## Finding the thickness of a film with (010) faces that gives NbMo (Cmmm) a chosen mean nearest-neighbour distance

Here the thickness of a film with (010) faces serves as the setting to be tuned. The goal is a mean nearest-neighbour distance of 2.713 Å for NbMo (Cmmm), within 0.004 Å, as calculated with PET-OMAD-S in UPET. The calculations are available only at the following settings: 4.5, 9.1, 13.6 and 18.2 Å.

The first run, at 18.2 Å, gives 2.725 Å. The first run was made at an extreme setting. Its result was too high. This left only the settings on one side as candidates. The next choice was 13.6 Å, which gave 2.715 Å. This result lies within the tolerance, so the search ends here.